Exercise: at which biaxial strain in the (001) plane does the mean nearest-neighbour distance of Si10GeSn (Cm) reach 2.400 Å, within 0.001 Å? We answer this with calculations using SevenNet-0 in SevenNet. The allowed settings are -1.2, 0, +1.2 and +2.4 %. We cannot run a calculation at any other setting.

The first run is at 0 %. It gives 2.383 Å. We have a value that is too low. It is known that stretching a crystal usually moves its atoms apart. This points to +2.4 % as the next setting. That run gives 2.400 Å. That is within the tolerance, and no further run is needed.